## Matching a wanted density within crystals that contain sulfur

I wanted to find, among 8 crystals that contain sulfur, one with a density of 4.6 g/cm³ give or take 0.1 g/cm³. Each candidate was calculated in turn with PET-OMat-S in UPET 0.3.1. For each candidate I already had the mean atomic mass, shown in this table.

```
candidate  structure  mean atomic mass (u)
CdSnSeS          R3m                 85.54
MgZn2Se2S      P-3m1                 57.51
LiBS2            R3m                 20.47
Al2TeS2       I4_1md                 49.14
CdGe4S5       I4/mmm                 56.32
Zn6SeS5         P3m1                 52.63
MnCu2SiS4     Pmn2_1                 42.29
InAsTeS2        Imm2                 76.29
```

For crystals that contain sulfur, earlier results show that those with a higher mean atomic mass mostly have a higher density, so I used that to guide the choice. I began with CdSnSeS. Its density comes out at 5.8 g/cm³. This is too high, so a crystal with a lower mean atomic mass is next: CdGe4S5, with 56.32 u. It gives 4.6 g/cm³. So this is the crystal I was looking for.